Among 10 crystals of space group P-6m2, which one has a Fermi velocity of 4.0 ×10⁵ m/s (within 0.1 ×10⁵ m/s)? We compute candidates singly with PBE+D3(BJ) in VASP. From earlier calculations we already know the mean nearest-neighbour distance of every candidate. The table collects these values.

| candidate | mean nearest-neighbour distance (Å) |
|---|---|
| CdHgSbF | 2.704 |
| SnSbF | 2.793 |
| CdHgAsF | 2.573 |
| Al2SbP | 2.467 |
| AlAsPN | 2.164 |
| CuSiN2 | 1.779 |
| HgSiN2 | 1.980 |
| CdHgBiF | 2.783 |
| HgSnN2 | 2.105 |
| InHgSeS | 2.701 |

For crystals of space group P-6m2, earlier results link a larger mean nearest-neighbour distance mostly to a higher Fermi velocity. We pick candidates with this in mind. We start with HgSnN2, which gives 3.3 ×10⁵ m/s. The result falls short of the target. Next comes AlAsPN, whose mean nearest-neighbour distance is larger at 2.164 Å, and it yields 4.0 ×10⁵ m/s. The result satisfies the target 4.0 ×10⁵ m/s, so the search ends here. It takes two runs.